The aim is to find the shear strain between [110] and [001] at which the mean nearest-neighbour distance of SiC (zinc blende) reaches 1.8785 Å, within 0.0006 Å. Calculations with PBEsol in Quantum ESPRESSO 7.5 answer this. Runs were possible only at the settings 0, +0.75, +1.5 and +2.25 %.

Run one is at 0 %, with a result of 1.8862 Å.

Since the first setting lies at one end of the range, a result that is too high leaves only one side open. The search moves to +0.75 %. This run gives 1.8823 Å.

Fitting a straight line to the last two runs points to about +1.48 %. We take +1.5 % as the nearest option. The result is 1.8785 Å.

The tolerance is met, and the search stops after three runs.

The following table repeats each run from the text above in sequence.

```
strain (%)  mean nearest-neighbour distance (Å)
0                                        1.8862
0.75                                     1.8823
1.5                                      1.8785
```